### Selection by basal-plane phonon-limited resistivity at 300 K within a set of crystals of space group P4/mmm that contain palladium

Among 13 crystals of space group P4/mmm that contain palladium, which one has a basal-plane phonon-limited resistivity at 300 K of 10.45 μΩ cm? The tolerance is 0.60 μΩ cm. Candidates are calculated one after another with PBEsol in the unnamed code. The candidates and their Drude plasma energies, known from earlier calculations, are shown in the table below.

<table>
<tr><th>candidate</th><th>Drude plasma energy (eV)</th></tr>
<tr><td>InAu2Pd</td><td>6.5</td></tr>
<tr><td>NiPdSi4</td><td>5.5</td></tr>
<tr><td>PdPt</td><td>7.8</td></tr>
<tr><td>In4NiPd</td><td>7.3</td></tr>
<tr><td>Y3Zn2Pd</td><td>3.6</td></tr>
<tr><td>In4AuPd</td><td>7.4</td></tr>
<tr><td>InAuPd2</td><td>3.9</td></tr>
<tr><td>AuPd</td><td>6.6</td></tr>
<tr><td>In2Pd</td><td>6.9</td></tr>
<tr><td>ZnPd</td><td>7.3</td></tr>
<tr><td>Pd4SiGe</td><td>6.7</td></tr>
<tr><td>AuPdSn4</td><td>6.7</td></tr>
<tr><td>InCuPd2</td><td>4.9</td></tr>
</table>

Earlier results for crystals of space group P4/mmm that contain palladium show that those with a higher Drude plasma energy mostly have a lower basal-plane phonon-limited resistivity at 300 K. This trend guides the choice of candidates.

The search begins with AuPd, which gives a basal-plane phonon-limited resistivity at 300 K of 2.54 μΩ cm.

Too low, so we move to a lower Drude plasma energy. The candidate is InCuPd2, at 4.9 eV. The calculation yields 8.41 μΩ cm.

A straight line through the last two results puts the target at a Drude plasma energy of about 4.3 eV. Of the crystals left, InAuPd2 comes nearest with 3.9 eV, and it gives 10.55 μΩ cm.

This is the crystal that was looked for. No further candidates need to be checked.